Sought here is the strain along [001] under uniaxial stress that gives PbTiO3 (P4mm) a mean nearest-neighbour distance of 1.995 Å within 0.001 Å. The values come from PBEsol in Quantum ESPRESSO. At settings other than -4.5, -3, -1.5 and 0 %, no runs can be done.

At 0 %, the first run gives 1.991 Å.

Starting from an extreme setting gave a value that was too low. That leaves settings on one side only, and -1.5 % comes next, with a result of 1.995 Å.

This falls within the tolerance, so the search for 1.995 Å ends with two runs.